This exercise looks for an effective electron mass of 0.437 mₑ, within 0.030 mₑ, among 14 crystals that contain bismuth. Candidates are run one after the other with PBE in GPAW 26.7.0.

Previous calculations provide the minimum direct gap of each candidate. The table lists them.

```
candidate,minimum direct gap (eV)
VBi2AsO8 (I-4),2.37
Ag6BiSbSe6 (R3),1.21
Na2BiSbO6 (R3),1.68
BaSrMg4Bi4 (P-3m1),0.48
ScBiO3 (R3c),3.23
NaBiS2 (R-3m),1.59
Al3BiSb2 (I-4m2),0.68
BiF3 (Fm-3m),4.10
Cs3BiSbBr9 (P3m1),2.31
LaScBi2O6 (R3),3.15
NaBiSe2 (Fd-3m),1.52
CaSnBi2O6 (R-3),2.85
TaPb2BiO6 (Fm-3m),0.99
Li6BiAs (P4/mmm),0.64
```

Within crystals that contain bismuth, earlier results show that the effective electron mass is mostly larger when the minimum direct gap is larger. Candidates are chosen with this in mind.

First we calculate BaSrMg4Bi4: the effective electron mass is 0.040 mₑ.

The result falls short of the target. We pick a crystal with a larger minimum direct gap, Ag6BiSbSe6 at 1.21 eV, and obtain 0.384 mₑ.

Drawing a straight line through the last two results gives a minimum direct gap of about 1.32 eV for the target. Next, then, is NaBiSe2 (1.52 eV), with 0.244 mₑ.

Against expectation, NaBiSe2 moved the result away from the target. The minimum direct gap alone does not decide, and the search continues. We need a higher value and therefore a larger minimum direct gap. The next candidate, Na2BiSbO6 (1.68 eV), yields 0.426 mₑ.

This crystal is the one that was looked for, and the search ends.